### Searching crystals that contain bromine for a target minimum direct gap

Using HSE06 in Quantum ESPRESSO, we calculate the minimum direct gap of 14 crystals that contain bromine one after another until one reaches 5.82 eV within 0.10 eV. Before these calculations, the crystal structures are relaxed with PBEsol. We list the known mean atomic mass of all candidates below.

| candidate | mean atomic mass (u) |
|---|---|
| KBr (rock salt) | 59.50 |
| CsHgBr3 (P6_3mc) | 114.64 |
| KBrO3 (P2_1/m) | 33.40 |
| K2PdBr3Cl (Amm2) | 65.68 |
| K2BrCl (C2/m) | 48.39 |
| Cs2PdBr3Cl (Amm2) | 92.49 |
| CsHgBr3 (P6_3/mmc) | 114.64 |
| RbBr (rock salt) | 82.69 |
| LiBr (wurtzite) | 43.42 |
| LiAg2BrCl2 (P3m1) | 62.25 |
| Sr2H2BrCl (P4mm) | 48.77 |
| BaIBr (half-Heusler) | 114.71 |
| NaBr (rock salt) | 51.45 |
| AgBr (rock salt) | 93.89 |

For crystals that contain bromine, earlier results link a higher mean atomic mass to a smaller minimum direct gap in most cases, which directs the search. Starting with Sr2H2BrCl, we find a minimum direct gap of 4.97 eV. The value falls short of the target, and we choose KBrO3, whose mean atomic mass is lower at 33.40 u. It gives 5.77 eV. With this result, the search finds the crystal that matches the target of 5.82 eV.